Which of the 13 crystals that contain silicon has an effective electron mass of 0.53 mₑ, to within 0.03 mₑ? The effective electron mass is calculated for one candidate at a time with r2SCAN in VASP 6.6.1.

The minimum direct gap of each candidate is known from earlier calculations and is listed below.

```
candidate          minimum direct gap (eV)
Si2Sn2SO7 (Cm)                         1.5
SnSiO4 (Cc)                            3.9
Y4HfSi3O14 (R-3m)                      5.0
Si7SnC8 (P3m1)                         2.9
SnSiO4 (I4_1md)                        3.3
Zr2SiGeO8 (Imm2)                       3.0
HfTi2SiO8 (Pm)                         2.2
Si2GeSnO8 (C2)                         4.1
ZrSi3C4 (Amm2)                         2.0
Si4SnC5 (R3m)                          2.9
Si9Ge (R3m)                            1.7
HfSi2C3 (I-4m2)                        0.6
Si3P4 (P-43m)                          0.7
```

The choice of candidate is guided by earlier results for crystals that contain silicon: in these, the minimum direct gap and effective electron mass mostly rise together, so a larger minimum direct gap points to a larger effective electron mass. For the first candidate, Si4SnC5, the result is 0.33 mₑ. The last result is short of the target, so the search moves to SnSiO4 (Cc), which has a larger minimum direct gap (3.9 eV). It returns 0.53 mₑ. This is the crystal the search was looking for, so it ends here.